### Screening of crystals that contain rubidium for a target volume per atom

One of 10 crystals that contain rubidium is to be identified whose volume per atom comes to 19.9 Å³, within 0.8 Å³. The candidates are calculated in turn with AM05 in SIESTA.

For all candidates the mean atomic mass is available in advance. It is listed below.

| candidate | structure | mean atomic mass (u) |
|---|---|---|
| Rb4MoS4 | P-43m | 62.9 |
| RbCdBr3 | cubic perovskite | 87.5 |
| RbCdF3 | cubic perovskite | 51.0 |
| Rb2HgF4 | I4/mmm | 63.9 |
| RbLi2CuO2 | I4mm | 32.5 |
| Rb2MnF6 | Fm-3m | 37.8 |
| RbLi4La | P6/mmm | 42.0 |
| Rb2CdPbF6 | P4/mmm | 60.5 |
| RbKCd2F6 | Fm-3m | 46.3 |
| RbZn2BH2O3 | R32 | 30.8 |

In earlier results for crystals that contain rubidium, the mean atomic mass and the volume per atom mostly rise together, a higher mean atomic mass corresponding to a larger volume per atom. This trend directs the search. Starting with RbCdF3, one obtains 17.7 Å³. Since the value is too low, the search moves to a higher mean atomic mass and takes Rb2CdPbF6 (60.5 u), which yields 20.3 Å³. The crystal sought has thereby been found, after two runs in total.